Effect of strain along [001] under uniaxial stress on the band gap of Sr2In2O5 (Ima2)

Calculations with PBE, performed in VASP 6.6.1, are used to determine the strain along [001] under uniaxial stress at which Sr2In2O5 (Ima2) attains a band gap of 0.87 eV, within 0.01 eV. Runs are restricted to the settings -3, -2, -1 and 0 %.

The search begins at -1 %, where the result is 0.96 eV. This value is too high, and a single run does not show which way to go. A second run is therefore made at 0 %, giving 0.99 eV. The last step went the wrong way, so the next run is made on the other side, at -2 %. It gives 0.92 eV. The straight line through the two most recent points crosses the target at about -3.4 %. A run at -3 %, the nearest available setting, gives 0.87 eV. This result lies within the tolerance, and the search ended.